# Finding the strain along [0001] under uniaxial stress that gives GaInN2 (R-3m) a wanted band gap

Question: what strain along [0001] under uniaxial stress gives GaInN2 (R-3m) a band gap of 1.42 eV, within 0.01 eV? Runs at several settings with GLLB-SC in GPAW answer it. The crystal structures were relaxed beforehand with PBEsol, a different method from the one used for these values. The available settings are 0, +1, +2 and +3 %. Runs at other values are not possible.

The first run, at 0 %, gives 1.56 eV. Next run: +2 %, which gives 1.41 eV. It was chosen because the first run used a setting at one end of the range and gave too high a value, so all remaining candidates lie on one side. That is close enough to the target 1.42 eV, and the search ends after two runs.